The aim is to find the pressure that brings the band gap of YNbO4 (P-4m2) to 1.422 eV with a tolerance of 0.010 eV. Calculations are carried out at the LDA level in VASP 6.6.1. The search is restricted to the discrete settings 0, 5, 10, 15 and 20 GPa.

A first run is performed at 0 GPa and gives 1.511 eV. The starting setting lay at the end of the available range and produced a value that was too high. Only settings on one side are thus admissible, and 10 GPa, tested next, gives 1.420 eV. The result agrees with 1.422 eV to within the tolerance, so the search ends here, after two runs in total.